Selecting among films with (110) faces by electron affinity

The aim was to identify which of 10 films with (110) faces had an electron affinity of 4.37 eV within 0.07 eV. Candidates were calculated one after the other with r2SCAN in GPAW. The calculations were carried out on structures relaxed with PBE.

For each candidate, the band gap had been obtained in earlier calculations. These values are shown below.

<table>
<tr><th>candidate</th><th>crystal structure</th><th>film</th><th>band gap (eV)</th></tr>
<tr><td>SiGe(110)</td><td>zinc blende</td><td>7.9 Å, H-capped</td><td>1.500</td></tr>
<tr><td>LiAgSi4N6(110)</td><td>–</td><td>9 Å, Ag at the surface</td><td>2.269</td></tr>
<tr><td>CuInS2(110)</td><td>I-42d</td><td>9.9 Å</td><td>0.791</td></tr>
<tr><td>SiC(110)</td><td>zinc blende</td><td>12.4 Å, H-capped</td><td>2.217</td></tr>
<tr><td>ScPO4(110)</td><td>I4_1/amd</td><td>9.4 Å</td><td>4.602</td></tr>
<tr><td>SiGeSn2(110)</td><td>C2/m</td><td>18.3 Å, H-capped</td><td>0.510</td></tr>
<tr><td>InP(110)</td><td>zinc blende</td><td>8.4 Å</td><td>1.532</td></tr>
<tr><td>CsI(110)</td><td>CsCl type</td><td>6.6 Å</td><td>4.152</td></tr>
<tr><td>CdTe(110)</td><td>zinc blende</td><td>11.7 Å</td><td>1.667</td></tr>
<tr><td>InAs(110)</td><td>zinc blende</td><td>13.1 Å</td><td>0.771</td></tr>
</table>

For films with (110) faces, earlier results indicated that the electron affinity was mostly smaller when the band gap was larger. The choice of candidates followed this trend.

1. First, 3.87 eV was obtained for CdTe(110).
2. To raise the result, we selected CuInS2(110), whose band gap of 0.791 eV was smaller, and obtained 4.43 eV.

With 4.43 eV, CuInS2(110) satisfied the target, and the search ended after two runs.